Among 8 crystals of the CsCl type, one with a degree of spin polarisation near the Fermi level of 85.1 % within 0.7 % is sought. Candidates are calculated one after another using PBE in SIESTA. Before these calculations, the structures had been relaxed using PBEsol. Already known for all candidates is the mean atomic mass, shown in the table below.

| candidate | mean atomic mass (u) |
|---|---|
| CoCu | 61.24 |
| FeNi | 57.27 |
| FePd | 81.13 |
| FePt | 125.46 |
| AlFe | 41.41 |
| CoPt | 127.01 |
| MnNi | 56.82 |
| MnZn | 60.16 |

Earlier results for crystals of the CsCl type show that those with a higher mean atomic mass mostly have a higher degree of spin polarisation near the Fermi level. This trend guides the choice of candidates.

The initial calculation, for FePt, yields 80.5 %.

As the result falls short of the target, the next candidate has a higher mean atomic mass. This is CoPt, at 127.01 u, which gives 85.1 %.

This meets the target: CoPt gives 85.1 %. The search took two runs.